Ionisation energy of films that contain sulfur: search for a set value

Of 11 films that contain sulfur, one with an ionisation energy of 5.00 eV, within 0.05 eV, is sought. Each candidate is calculated in turn with revPBE in GPAW. The geometries used here come from a relaxation with PBE.

Values of band gap from earlier calculations are as follows.

```
candidate           crystal structure                    film  band gap (eV)
Mg2Zn8Te5S5(11-20)                  –  8 Å, Te at the surface            2.4
Ge2TeS(010)                        Cm                   6.1 Å            1.0
SnS(010)                         Pnma                   4.0 Å            1.3
CdS(10-10)                   wurtzite                  14.6 Å            1.5
Zn3CdS4(11-20)                      –   8 Å, S at the surface            2.4
Mg2Zn8Se5S5(11-20)                  –  8 Å, Se at the surface            2.6
CoSbS(001)                      P2_13                  11.7 Å            0.2
GaCuS2(110)                     I-42d                   7.6 Å            1.4
ZnS(11-20)                   wurtzite                   7.7 Å            2.7
Cd2SeS(11-20)                    R-3m                   7.9 Å            0.3
Zn3CdSe2S2(11-20)                P3m1                  10.0 Å            1.8
```

Earlier results for films that contain sulfur show that those with a larger band gap mostly have a higher ionisation energy. This guides the choice among the candidates.

First candidate: Zn3CdS4(11-20), with an ionisation energy of 6.10 eV.

Above the target, so the choice moves to a smaller band gap. Ge2TeS(010) (1.0 eV) gives 4.87 eV.

The linear estimate for the band gap is about 1.1 eV, and of the remaining candidates SnS(010) comes nearest, with 1.3 eV. It gives 5.01 eV.

This crystal is the one sought, and the search ends.